## Screening crystals that contain magnesium by Drude plasma energy

Our task is to find, among 15 crystals that contain magnesium, a crystal with a Drude plasma energy of 5.74 eV, within 0.20 eV. Each candidate gets its own r2SCAN calculation in the unnamed plane-wave code. The table below collects the volume per atom of each candidate, as earlier calculations give it.

```
candidate              volume per atom (Å³)
LiMg (P4/mmm)                          20.2
MgAuSn (half-Heusler)                  22.3
LiMg (CsCl type)                       20.2
Ba3MgO (Pm-3m)                         35.0
MgNiSb (half-Heusler)                  18.3
Mg2Zn (antifluorite)                   22.0
Lu3MgO (Pm-3m)                         20.5
YMg (CsCl type)                        27.8
BaMgSi3 (I-4m2)                        22.5
MgGa3Pt (I4mm)                         17.7
YMg3 (Fm-3m)                           24.4
MgAu (CsCl type)                       17.5
MgSc (CsCl type)                       23.3
MgTaPt2 (P4/mmm)                       15.8
LaMg3 (Fm-3m)                          26.4
```

If we look at earlier results for crystals that contain magnesium, a larger volume per atom mostly comes with a lower Drude plasma energy. We choose the next candidate with that in mind. We start with Ba3MgO, and its Drude plasma energy comes out at 3.16 eV. Since we're below the target, we try YMg, with its smaller volume per atom of 27.8 Å³. It gives 4.17 eV. Fitting a straight line to the last two results, we land at a volume per atom of roughly 16.6 Å³. Among those left, MgTaPt2 is closest with 15.8 Å³, and it gives 5.82 eV. This crystal meets 5.74 eV, and we need to look no further.